At which biaxial strain in the (001) plane does the volume per atom of Ti2NbSi2Ge (P2/m) reach 15.738 Å³, within 0.040 Å³? Calculations with PET-MAD-S 1.6 in UPET answer this. Runs can only be done at 0, +1.5, +3 and +4.5 %. Nothing in between is available.

The search begins at 0 %, with a result of 15.508 Å³. We know that stretching a crystal usually gives it more volume. With the value so far too low, the next setting to try is +1.5 %. It gives 15.721 Å³. This lies within the tolerance, and the search ends.